Screening crystals that contain tungsten for a target volume per atom

Among 11 crystals that contain tungsten, one with a volume per atom of 12.7 Å³, within 0.7 Å³, is sought. Each candidate gets its own r2SCAN calculation in the unnamed plane-wave code.

Known mean atomic mass of each candidate:

| candidate | structure | mean atomic mass (u) |
|---|---|---|
| NbV2WSi4 | Pmm2 | 61.37 |
| HfWO5 | Amm2 | 63.19 |
| Mg2CdWSe6 | Imm2 | 81.87 |
| ZrWSiN | R3m | 79.29 |
| Zr2WSi2 | P4/mbm | 84.49 |
| TaWGe | I4mm | 145.81 |
| BaWSe4 | I4_1/a | 106.18 |
| AlW2C | R-3m | 101.67 |
| WMoSi | half-Heusler | 102.62 |
| WSnO5 | Cm | 54.65 |
| AlIrWMo | Pmmm | 124.75 |

In crystals that contain tungsten, mean atomic mass is a useful guide, since earlier results mostly pair a higher mean atomic mass with a larger volume per atom.

A first calculation for Mg2CdWSe6 gives 30.8 Å³. The value lies above the target. A lower mean atomic mass is called for, and NbV2WSi4, at 61.37 u, gives 14.2 Å³. That is too high, so the next candidate should have a lower mean atomic mass: WSnO5, with 54.65 u, which gives 12.8 Å³. This is the crystal sought, and the search ends.